Using TASK in VASP, we look for the pressure at which H7C11N (P2_1/c) has a minimum direct gap of 2.522 eV, give or take 0.010 eV. Before these calculations, all structures were relaxed with HSE06+D3. Calculations are only available at the following settings: 0, 1, 2 and 4 GPa.

We start at 0 GPa, which gives 2.662 eV.

A first run at the outermost setting gave a value that was too high. The only way to go from there is toward the other end, so we tried 2 GPa next and got 2.518 eV.

With that, the result is within the tolerance and the search is done.